# Screening of crystals that contain germanium for a prescribed minimum direct gap

From 10 crystals that contain germanium, a crystal with a minimum direct gap of 4.75 eV, within 0.20 eV, is to be found. Candidates are calculated singly with PBE0 in VASP. Structures relaxed beforehand with PBE were used. Known values of the mean atomic mass for all candidates are as follows.

```json
[
  {"candidate": "CdSi2GeO7", "structure": "C2", "mean atomic mass (u)": 32},
  {"candidate": "Si3GeO8", "structure": "C2/m", "mean atomic mass (u)": 24},
  {"candidate": "Ge3N4", "structure": "Fd-3m", "mean atomic mass (u)": 39},
  {"candidate": "Zr2SiGeO8", "structure": "Cmm2", "mean atomic mass (u)": 34},
  {"candidate": "Cu2GeO2", "structure": "C2/c", "mean atomic mass (u)": 46},
  {"candidate": "SiGe", "structure": "Amm2", "mean atomic mass (u)": 50},
  {"candidate": "Ge3N4", "structure": "P6_3/m", "mean atomic mass (u)": 39},
  {"candidate": "Ti2GeO6", "structure": "C222", "mean atomic mass (u)": 29},
  {"candidate": "HfGeO4", "structure": "P-42_1m", "mean atomic mass (u)": 53},
  {"candidate": "SiGe2Sn", "structure": "P-4m2", "mean atomic mass (u)": 73}
]
```

Among crystals that contain germanium, a higher mean atomic mass has mostly been found together with a smaller minimum direct gap in earlier calculations, and the search is guided accordingly.

The search starts with Ge3N4 (Fd-3m), for which 3.94 eV is obtained.

Since the value is too low, CdSi2GeO7 is calculated next for its lower mean atomic mass of 32 u. The result is 5.52 eV.

A straight line through the last two points meets the target at a mean atomic mass of about 35 u. The nearest remaining crystal is Zr2SiGeO8 (34 u), which gives 4.95 eV.

The crystal sought is thus identified after three runs.